**Searching crystals that contain aluminium for a target band gap**

Which of 10 crystals that contain aluminium has a band gap of 5.406 eV, within 0.100 eV? You calculate the band gap for one candidate at a time with r2SCAN+SOC in VASP 6.6.1. The crystal structures were relaxed with PBEsol before these calculations. The table gives the mean atomic mass, already known, for every candidate.

| candidate | mean atomic mass (u) |
|---|---|
| Al2Pt (antifluorite) | 83.01 |
| AlAs (wurtzite) | 50.95 |
| Al2PN (P-4m2) | 24.74 |
| ScAlN2 (P3m1) | 24.99 |
| ScAl2N3 (P3m1) | 23.49 |
| AlN (rock salt) | 20.49 |
| Al3Ag (P4/mmm) | 47.20 |
| LiAl2Ir (Heusler) | 63.28 |
| Al2GaN3 (P3m1) | 27.62 |
| Al2InN3 (P3m1) | 35.13 |

We pick candidates with a simple rule that holds for crystals that contain aluminium: a higher mean atomic mass usually comes with a smaller band gap. The search begins with Al3Ag. The calculation yields a band gap of 0.000 eV. To raise the value, you take AlN, with a lower mean atomic mass (20.49 u), and obtain 5.391 eV. That matches the target of 5.406 eV, and the search ends after two runs.